**Determination of the share of Se replaced by S at which PbSe (single layer) attains a target band gap**

Target: a band gap of 2.04 eV (tolerance 0.02 eV) for PbSe (single layer), adjusted through the share of Se replaced by S. Method: r2SCAN, VASP 6.6.1. Within this data set, the setting takes the values 0, 37.5, 50, 87.5 and 100 % only.

Starting at 37.5 %, the calculation gives 1.81 eV. The value is too low. To determine the direction of change, a second run at 87.5 % was made, which gives 2.04 eV. This meets the target within the tolerance, so the search terminates.